### Searching magnesium vacancies for a target defect formation energy

Which of 9 magnesium vacancies has a defect formation energy of 7.6 eV, to within 0.3 eV? Calculations with PBE in the unnamed code, one candidate at a time, answer this. The table below lists the outward shift of the neighbours for each candidate, taken from earlier calculations.

| candidate | crystal structure | defect | mean outward shift of neighbours (Å) |
|---|---|---|---|
| MgO | wurtzite | Mg vacancy, cell of 47 atoms | 0.3 |
| Mg3ZnO4 | Cmmm | Mg vacancy (site 1 of 2), cell of 31 atoms | 0.1 |
| MgZn2Te3 | Pmm2 | Mg vacancy, cell of 23 atoms | -0.2 |
| MgGeO3 | C2/m | Mg vacancy, cell of 29 atoms | 0.1 |
| MgF2 | rutile | Mg vacancy, cell of 23 atoms | 0.2 |
| Li2Mg | Cmcm | Mg vacancy, cell of 35 atoms | 0.0 |
| MgCdSe2 | P3m1 | Mg vacancy, cell of 35 atoms | 0.0 |
| La4Mg3Zn | Im-3m | Mg vacancy, cell of 31 atoms | -0.1 |
| CaMgHf2P4 | P4/mmm | Mg vacancy, cell of 31 atoms | 0.0 |

Previous results for magnesium vacancies point to a trend: a larger outward shift of the neighbours mostly comes with a higher defect formation energy. The search follows this trend.

A first calculation, for the Mg vacancy in MgCdSe2, yields a defect formation energy of 4.9 eV. The value falls short of the target, which points to a larger outward shift of the neighbours. The next candidate is the Mg vacancy in Mg3ZnO4, with 0.1 Å, giving 7.7 eV. That matches the target of 7.6 eV, and the search stops after two runs.